The task is to find the biaxial strain in the (0001) plane at which AlGaInN3 (P3m1) has a band gap of 0.653 eV, within 0.007 eV. The runs use PBE in GPAW. Structures: relaxed first with PBEsol, a separate method. Only the following settings are available: 0, +0.75, +1.5 and +2.25 %.

Start at 0 %. Result: 0.555 eV. The first run used a setting at one end of the range. Its result was too low. Only settings on one side remain. The next run uses +0.75 % and gives 0.609 eV. By a linear estimate the target lies near +1.36 %. The nearest setting available is +1.5 %. Result: 0.654 eV. The result is close enough to the target 0.653 eV. No further run is needed.

For reference, all runs are shown below in order of execution.

| strain (%) | band gap (eV) |
|---|---|
| 0 | 0.555 |
| 0.75 | 0.609 |
| 1.5 | 0.654 |